We ask at which pressure the maximum zone-centre phonon frequency without LO shift of SiGeO4 (Cmmm) reaches 856.35 cm⁻¹, within 2.00 cm⁻¹, and answer this with PBE calculations in VASP 6.6.1. Runs are available at 0, 2, 4, 6 and 8 GPa and at no other settings.

A first run at 0 GPa returns 845.60 cm⁻¹. Because the first run was already at a limit of the range and came out too low, the remaining choices all fall on one side. 4 GPa was next in line and produced 865.94 cm⁻¹.

From a straight line through the last pair of results, the target should be reached near 2.1 GPa. The nearest setting available to us is 2 GPa, and it yields 855.91 cm⁻¹. This is close enough to 856.35 cm⁻¹ to satisfy the tolerance, and the search stops at this point.